## A crystal with a chosen formation energy, picked from crystals that contain nickel

Question: which of 11 crystals that contain nickel has a formation energy of −0.4959 eV/atom, within 0.0300 eV/atom? The formation energy is calculated with r2SCAN in VASP 6.6.1, one candidate at a time. From earlier calculations, the candidates have the following values of mean nearest-neighbour distance.

| candidate | mean nearest-neighbour distance (Å) |
|---|---|
| Nb2Co3Ni (P6_3/mmc) | 2.491 |
| CoNiPt2Ge4 (Pm) | 2.383 |
| Al2Ni (I4/mcm) | 2.452 |
| Ta2Ni (I4/mcm) | 2.558 |
| Nb3Ni4 (I4/mmm) | 2.582 |
| Ni2AuSn (F-43m) | 2.680 |
| Ni3S2 (R32) | 2.235 |
| Mn2FeNiO6 (R3) | 1.926 |
| Fe9Ni (P-6m2) | 2.517 |
| CoNi2B3 (Cmcm) | 1.928 |
| HfNi2Si2 (I4/mmm) | 2.370 |

Among crystals that contain nickel, those with a larger mean nearest-neighbour distance mostly have a higher formation energy. The search uses this. The search starts with Nb3Ni4. The result is −0.1821 eV/atom. Above the target. A smaller mean nearest-neighbour distance is needed, so Al2Ni comes next, with 2.452 Å. Its result is −0.4785 eV/atom. This crystal meets the target. Done.